This entry searches for the strain along [0001] under uniaxial stress at which InAuTeSe (R3m) has a volume per atom of 33.037 Å³, within 0.040 Å³. All runs use PBE in VASP 6.6.1. Runs are available only at 0, +0.8, +1.6 and +2.4 %.

The search starts at 0 %. The result is 32.330 Å³. Current value: too low. It is known that stretching a crystal usually gives it more volume. That points to +0.8 %, which gives 32.550 Å³. A straight line through the two latest runs meets the target at about +2.57 %. At +2.4 %, the nearest setting, the run gives 33.060 Å³. This is within the tolerance. The search ends.